I looked for one of 9 crystals that contain strontium with an effective electron mass of 0.59 mₑ within 0.02 mₑ, calculating the candidates one by one with rSCAN in VASP. Here are the minimum direct gaps of the candidates, as known from previous calculations:

| candidate | minimum direct gap (eV) |
|---|---|
| RbSr2AsI2 (P-6m2) | 1.2 |
| BaSrTi2O6 (Fm-3m) | 2.2 |
| NaSr2AsI2 (P-6m2) | 1.3 |
| SrHfO3 (cubic perovskite) | 4.7 |
| CsSr2AsI2 (P-6m2) | 0.8 |
| BaSrTi2O6 (R3m) | 2.4 |
| Sr2NbAlO6 (P4/mmm) | 1.3 |
| BaSrZr2O6 (Imm2) | 4.1 |
| BaSrZr2O6 (R3m) | 3.8 |

Within crystals that contain strontium, earlier results point to a larger effective electron mass for those with a larger minimum direct gap in most cases, so I used that as a guide.

For RbSr2AsI2, the first candidate, the effective electron mass came out as 0.27 mₑ. With the result too low, I turned to BaSrZr2O6 (Imm2), which has a larger minimum direct gap (4.1 eV), and obtained 0.67 mₑ. Drawing a straight line through the two latest results gives about 3.5 eV for the minimum direct gap. BaSrZr2O6 (R3m), at 3.8 eV, is the nearest of the remaining crystals, and its result was 0.53 mₑ. No luck, I'm sorry to say. The search is done, and whilst the results and the guiding rule suggest a minimum direct gap somewhere from 3.8 eV to 4.1 eV, there isn't an untried candidate within those bounds. Of everything tested, BaSrZr2O6 (R3m) came nearest, at 0.53 mₑ.